Screening of crystals that contain nitrogen by bulk modulus

The search covers 12 crystals that contain nitrogen and seeks a bulk modulus of 103 GPa, within 9 GPa. The bulk modulus of each candidate is calculated separately with PET-OMat-S in UPET.

The table below lists the volume per atom of every candidate, taken from earlier calculations.

| candidate | structure | volume per atom (Å³) |
|---|---|---|
| TaMo5N6 | P-6m2 | 10.3 |
| Mg3ZnC4N8 | R-3m | 11.1 |
| AlWN2 | Cm | 9.7 |
| ZrTi4N5 | R-3m | 10.1 |
| CdIr3N | Pm-3m | 14.3 |
| GaIn2N3 | P3m1 | 14.6 |
| ScAl2In3N6 | Cm | 13.9 |
| Y2Mn2N3Cl3 | P-6m2 | 18.1 |
| AlIn6As5N2 | Cm | 24.2 |
| Zr7HfC3N5 | Cm | 12.4 |
| AlIn2Sb2N | P3m1 | 26.7 |
| Zr3Hf3C2N4 | Pm | 12.2 |

For crystals that contain nitrogen, earlier results indicate that the volume per atom and the bulk modulus mostly move in opposite directions: a larger volume per atom tends to accompany a smaller value of bulk modulus. The choice of candidates follows this.

1. Starting with Y2Mn2N3Cl3, the bulk modulus is found to be 49 GPa.
2. Because the result is too low, CdIr3N is calculated next. Its volume per atom of 14.3 Å³ is smaller, and it yields 233 GPa.
3. Too high a value calls for a larger volume per atom, so GaIn2N3 (14.6 Å³) follows. It gives 130 GPa.

The search ends without a match. According to the results obtained and the rule guiding the search, the wanted crystal should have a volume per atom between 14.6 Å³ and 18.1 Å³, yet no candidate still untried falls in this range. The nearest value, 130 GPa, belongs to GaIn2N3.